We search 13 crystals that contain yttrium for one with a bulk modulus of 72 GPa, within 5 GPa. One candidate at a time is calculated with MACE-MPA-0 in MACE 0.3.16. The following table gives the mean nearest-neighbour distance of the candidates, taken from earlier calculations.

```
candidate           mean nearest-neighbour distance (Å)
Y2MnCo2Ni (Pmma)                                 2.6703
KYHf2O6 (Fm-3m)                                  2.2227
LuYSc2Ta4O16 (C2)                                1.9648
Y4Pt4GeSn3 (P-43m)                               2.8497
YTaGe2O8 (I-4m2)                                 1.8384
YScGa2O6 (P2_1/c)                                1.9308
Cs2Y2S3O (Pm)                                    2.7420
Y3Sc2In3O12 (R3)                                 2.1454
Y2ScNbO7 (Cm)                                    1.9924
Y6ZnInC2 (P4/mmm)                                2.6448
LaYGa2O6 (Fm-3m)                                 2.1001
YTiSO2 (P4/mmm)                                  2.1986
YAlSi2O7 (C2/m)                                  1.7132
```

To decide which candidate to try, we use what is known about crystals that contain yttrium. Earlier results show that those with a larger mean nearest-neighbour distance mostly have a lower bulk modulus.

First, Cs2Y2S3O is calculated. The result is a bulk modulus of 38 GPa. To raise the result, we choose a smaller mean nearest-neighbour distance. The candidate Y6ZnInC2 (2.6448 Å) gives 74 GPa. This matches the target of 72 GPa within the tolerance, so this crystal is the one we are looking for.